# Control of the lattice parameter c of Pd2Ru3Si3Ge2 (Cmmm) by way of the pressure

For Pd2Ru3Si3Ge2 (Cmmm), the lattice parameter c is to be brought to 2.9655 Å, within 0.0009 Å, by varying the pressure. Calculations with PBEsol in the unnamed code supply the values. No setting other than 0, 1.5, 3 and 4.5 GPa is available for a run.

At 0 GPa, the starting point, the result is 2.9716 Å. The value so far is too high. Since pressure usually shortens the lattice parameters, the next setting is 3 GPa. It gives 2.9598 Å. A straight line through the last two runs reaches the target at about 1.6 GPa. The nearest available setting is 1.5 GPa, which gives 2.9658 Å. The target was 2.9655 Å. This result is within the tolerance, so no further run is needed.